The task is to find, among 11 crystals that contain cobalt, a crystal with an elastic constant C44 of 161.24 GPa. The tolerance is 4.00 GPa. The calculations use PBEsol in VASP, one candidate at a time.

We already have the volume per atom of each candidate from earlier calculations. The values are as follows.

| candidate | structure | volume per atom (Å³) |
|---|---|---|
| HfBe2Co | Heusler | 11.337 |
| LuCo3B2 | P6/mmm | 10.286 |
| AlGa2Co2 | P-3m1 | 13.244 |
| CrGaCo2 | Heusler | 11.219 |
| MnCoS | half-Heusler | 12.746 |
| MnGaCo2 | Heusler | 11.170 |
| TiAlFeCo | F-43m | 11.792 |
| TiCo2Sn | Heusler | 13.525 |
| FeCo | WC type | 9.818 |
| Ta2CoMo | Heusler | 15.184 |
| Mn2FeCo | Heusler | 10.845 |

Within crystals that contain cobalt, crystals with a larger volume per atom mostly show a lower elastic constant C44. This comes from earlier results. It guides which candidate we try.

CrGaCo2 is the first candidate. It gives an elastic constant C44 of 151.93 GPa.

This result is too low. A crystal with a smaller volume per atom is tried next. That is Mn2FeCo, with a volume per atom of 10.845 Å³. It gives 159.47 GPa.

The value meets the target of 161.24 GPa. The search ends with this crystal.